Among 9 crystals of space group P1, a crystal with a band gap of 2.35 eV, within 0.09 eV, was sought. Candidates were calculated one after another using LDA in SIESTA. These calculations started from structures that had already been relaxed with r2SCAN.

The candidates and their known mean atomic mass were as follows.

```
candidate,mean atomic mass (u)
Mg2InCuSe4,67.86
Hg2GeSnBi3P,156.30
Si3Ge2Sn3,73.21
Zn5CdW2N8,57.44
Al5Ga3In4As6P6,59.95
AlGa7In4As6P6,67.07
ScAl4GaIn2O12,32.21
ZnCd5W2N8,69.20
Nb2PtIrW2Mo2,141.59
```

Among crystals of space group P1, a higher mean atomic mass had mostly gone with a smaller band gap in earlier results, and the choice was guided by this.

1. The first calculation, for Mg2InCuSe4, gave 0.00 eV.
2. To bring the value up toward the target, ScAl4GaIn2O12 was taken next for its lower mean atomic mass of 32.21 u. The result was 2.32 eV.

This crystal was accepted as the one sought, which ended the search.